Search among 10 crystals that contain germanium for a band gap of 0.75 eV within 0.08 eV, calculating one candidate at a time with SCAN in VASP. Structures were relaxed beforehand with PBE.

Known mean atomic mass of the candidates:

\begin{tabular}{lr}
\hline
candidate & mean atomic mass (u) \\
\hline
Si2Ge (Cm) & 42.93 \\
NiIrGe2 (Pmn2\_1) & 99.04 \\
Cu2GeO2 (C2/c) & 46.34 \\
NiPdPt2Ge4 (Pm) & 105.72 \\
TaSi3Ge2C2 (Pm) & 54.31 \\
SiGe2 (I-4m2) & 57.78 \\
SiGeN2O (Cm) & 28.95 \\
SiGe2SnO8 (Pmmm) & 35.00 \\
Si4GeC5 (P3m1) & 24.50 \\
HfSiGeTe6 (P2) & 116.09 \\
\hline
\end{tabular}

For crystals that contain germanium, earlier results link a higher mean atomic mass mostly to a smaller band gap, which guides the next choice.

Start with Si4GeC5. Its band gap is 1.91 eV. To bring the result down, SiGe2 was tried, having a higher mean atomic mass of 57.78 u. It gives 0.72 eV. That meets the target. The search ends with this crystal after two runs.